Goal: find among 11 crystals of three elements one with a formation energy of -3.6053 eV/atom within 0.1000 eV/atom. Candidates are calculated one after another using optB88-vdW in SIESTA.

Known mean atomic mass of each candidate:

| candidate | structure | mean atomic mass (u) |
|---|---|---|
| Mn3SnN | P-4m2 | 59.51 |
| Ti2Br3Cl3 | Pm | 55.22 |
| MgCdO2 | Pmmn | 42.18 |
| Co4NiSi10 | C2/m | 38.35 |
| YAlO3 | P6_3/mmc | 32.78 |
| HfSiO4 | I4_1/amd | 45.10 |
| LiMgBi | P4/nmm | 80.08 |
| In4Au3Sn | P4mm | 146.11 |
| PbSeO3 | P2_1/m | 66.83 |
| KHgCl3 | cubic perovskite | 69.21 |
| Ni2CuSn | Heusler | 74.91 |

For crystals of three elements, earlier results link mean atomic mass and formation energy. A higher mean atomic mass mostly means a higher formation energy. The next candidate is chosen on that basis. First: Ni2CuSn. Result: -0.0646 eV/atom. Too high. So the next pick has a lower mean atomic mass. YAlO3, with 32.78 u, gives -3.6220 eV/atom. This is the crystal the search was for. The search ends.